Calculations with MEAM, performed with LAMMPS 22 Jul 2025, are used to establish at which pressure the mean nearest-neighbour distance of Pt (fcc) comes to 2.764 Å within 0.002 Å. The settings open to calculation are restricted to 0, 3, 6 and 12 GPa.

At 12 GPa, the first run yields 2.736 Å. The value obtained so far is too low. Since pressure usually brings the atoms closer together, the next run is made at 3 GPa, which gives 2.761 Å. The target has been approached but not reached, and the next run is accordingly made further on, at 0 GPa. The result is 2.770 Å. Although the results for the neighbouring settings 0 GPa and 3 GPa lie on either side of the target of 2.764 Å, both fall outside the tolerance. The best available result is therefore that for 3 GPa, namely 2.761 Å. If the result is assumed to vary linearly between 0 GPa and 3 GPa, the target corresponds to about 2.0 GPa.